Runs with PBE in Quantum ESPRESSO 7.5 are used to determine the pressure at which Pd2Si (P-62m) has a density of 9.580 g/cm³, within 0.020 g/cm³. Runs can be carried out at 0, 2.5, 5 and 7.5 GPa, and nowhere in between.

A first run at 0 GPa yields 9.229 g/cm³. At this stage the result is too low. It is known that pressure raises the density, so the search moved to 5 GPa, which gave 9.477 g/cm³. A linear estimate from the last two runs puts the target at roughly 7.1 GPa. The closest setting available is 7.5 GPa, and it gives 9.591 g/cm³. This lies within the tolerance, so the search ends here.